Task: find which of 14 films with (11-20) faces that contain arsenic has an ionisation energy of 4.42 eV within 0.04 eV, calculating the ionisation energy with r2SCAN in the unnamed plane-wave code for one candidate at a time.

From earlier calculations, the candidates have the following mean nearest-neighbour distances.

| candidate | crystal structure | film | mean nearest-neighbour distance (Å) |
|---|---|---|---|
| GaInAsN(11-20) | R3m | 7.6 Å | 2.0769 |
| Ga2In3As3P2(11-20) | R3m | 6.2 Å | 2.4685 |
| Al4Sb3As(11-20) | R3m | 8.5 Å | 2.5726 |
| GaInSbAs(11-20) | R3m | 8.8 Å | 2.5691 |
| GaIn2As3(11-20) | P3m1 | 6.4 Å | 2.5351 |
| GaAs(11-20) | wurtzite | 12.0 Å | 2.4286 |
| In3AsP2(11-20) | P3m1 | 4.2 Å | 2.5100 |
| Ga5As3P2(11-20) | R3m | 3.9 Å | 2.3378 |
| Ga5As2P3(11-20) | R3m | 7.9 Å | 2.3530 |
| ZnInAsSe(11-20) | R3m | 16.7 Å | 2.4828 |
| Ga2AsP(11-20) | R3m | 11.8 Å | 2.3659 |
| SrMg2As2(11-20) | P-3m1 | 8.8 Å | 2.7173 |
| AlIn4Sb3As2(11-20) | R3m | 4.5 Å | 2.6295 |
| Sr2Au2AsP(11-20) | P-6m2 | 4.4 Å | 2.6391 |

For films with (11-20) faces that contain arsenic, earlier results link a larger mean nearest-neighbour distance mostly to a lower ionisation energy. The next candidate is picked accordingly. The first run, for Ga2In3As3P2(11-20), gives 5.31 eV. Too high, hence SrMg2As2(11-20), with mean nearest-neighbour distance 2.7173 Å, which is larger. It gives 4.42 eV. This matches 4.42 eV within the tolerance, so this crystal is the one looked for.